The target is a density of 4.184 g/cm³ for Ti2O3 (R-3c), with a tolerance of 0.030 g/cm³. The setting varied is share of Ti replaced by Al, and each point is calculated with PBE in SIESTA. No settings other than 0, 50, 75 and 100 % can be run.

The first run, at 75 %, gives 3.992 g/cm³. With the value too low and only one point so far, the next calculation is placed at 100 %, which yields 3.842 g/cm³.

By a linear estimate, the target lies at about 43 %. The next run uses 50 %, the nearest available, and gives 4.168 g/cm³. The tolerance is met, and the search concludes.

Below is a list of all runs, from first to last.

| share replaced (%) | density (g/cm³) |
|---|---|
| 75 | 3.992 |
| 100 | 3.842 |
| 50 | 4.168 |